### Adjusting thickness of a film with (10-10) faces to reach a set work function for PdTe2 (CdI2 type)

Aim: find the thickness of a film with (10-10) faces at which PdTe2 (CdI2 type) has a work function of 4.77 eV, within 0.01 eV. Calculations with PBE in CP2K. The calculations can be done at 7.1, 10.6, 14.1 and 17.6 Å and at no other settings.

Initial setting 14.1 Å. Result: 4.81 eV. Too high. One run does not show which way to go, so a second run at 7.1 Å: 4.86 eV. Wrong direction. Run at 17.6 Å, on the other side, gives 4.77 eV. The run at 17.6 Å gives 4.77 eV, which meets the target. Runs made: three runs.